# Selecting among sheets that contain sulfur by minimum direct gap

Among 9 sheets that contain sulfur, one with a minimum direct gap of 1.4 eV is wanted, to within 0.1 eV. The minimum direct gap is obtained for each candidate in turn with rev-vdW-DF2, using VASP. Values of the mean nearest-neighbour distance for all candidates, obtained in earlier calculations, are collected in the table below.

```
candidate                              form  mean nearest-neighbour distance (Å)
Ge2BiSbS5                          2 layers                                2.708
Hf2Se3S                            2 layers                                2.606
GaInS2            parallel, S over a hollow                                2.450
ZrS3                               2 layers                                2.349
Ge2Sb2S5     turned 180°, S over a deeper S                                2.686
Ge5Sn3Se5S3                    single layer                                2.559
Bi2Sb2Te5S                     single layer                                2.989
ZrSO                           single layer                                2.280
In3Se2S                            2 layers                                2.618
```

The choice is guided by earlier results for sheets that contain sulfur: within that group, those with a larger mean nearest-neighbour distance mostly show a smaller minimum direct gap.

For In3Se2S, the first candidate, the minimum direct gap comes out at 1.1 eV.

The value is too low. A crystal with a smaller mean nearest-neighbour distance is taken next, GaInS2 (2.450 Å), and gives 1.4 eV.

Being within the tolerance, this crystal satisfies the search, and no further candidates are examined.